The task here is to find, among 8 crystals of space group F-43m, a crystal whose Young's modulus is 79 GPa within 5 GPa. Each candidate is calculated in turn with vdW-DF-cx in SIESTA. The following table gives the formation energy for each candidate. All values come from earlier calculations.

| candidate | formation energy (eV/atom) |
|---|---|
| Li2InAg | −0.28 |
| Li2InNi | −0.15 |
| Li2InPt | −0.51 |
| LiZrAlPd | −0.61 |
| BaSrHfTiO6 | −3.66 |
| LiHfAlPd | −0.57 |
| Li2InPd | −0.44 |
| LiTiAlPd | −0.55 |

To guide the choice, we rely on earlier results for crystals of space group F-43m: in these, a higher formation energy is mostly found together with a lower Young's modulus.

We begin with LiTiAlPd, whose Young's modulus comes out at 187 GPa. To bring the value down, the next candidate is Li2InNi, with a higher formation energy, namely −0.15 eV/atom. Its result is 76 GPa. This is close enough to the target of 79 GPa, so this is the crystal we set out to find.